Finding the biaxial strain in the (001) plane that gives Ba2Mn2BiSb3 (Immm) the wanted maximum atomic spin moment

For Ba2Mn2BiSb3 (Immm), I'm looking for the biaxial strain in the (001) plane that gives a maximum atomic spin moment of 3.873 μB ± 0.005 μB, using PBE in Quantum ESPRESSO 7.5. The settings we could run are -3, -1.5, 0, +1.5 and +3 %. Nothing in between was computed.

Run 1 at 0 % comes out at 3.833 μB. That's too low, and one run doesn't show which way to go, so the next is at −3 %. It gives 3.757 μB. Drawing a straight line through the last two results puts the target near +1.6 %. I ran the nearest setting, +1.5 %, and got 3.859 μB. The value is closer but not there yet, so +3 % is next. It gives 3.882 μB. This search ends without a match. The target, 3.873 μB, falls between the results for the neighbouring settings +1.5 % and +3 %, and neither is close enough. +3 % comes nearest, with 3.882 μB. A linear estimate puts the target at roughly +2.4 %.

All runs described above are collected in the table below, in run order.

```
strain (%)  max. spin moment of an atom (μB)
0                                      3.833
−3                                     3.757
1.5                                    3.859
3                                      3.882
```